At what biaxial strain in the (0001) plane does the mean nearest-neighbour distance of GaBPN (P3m1) reach 1.7820 Å, within 0.0010 Å? To be settled by AM05 calculations in VASP 6.6.1. We are restricted to 0, +1.2, +2.4 and +3.6 %. Any other setting cannot be run.

At 0 % the result is 1.7730 Å. +2.4 % next, because the value is too low and stretching a crystal usually moves its atoms apart. Result: 1.7916 Å.

From a linear estimate the target lies at about +1.2 %. The run at +1.2 %, as near as is available, gives 1.7824 Å. This is close enough to 1.7820 Å, so the search ends here, after three runs.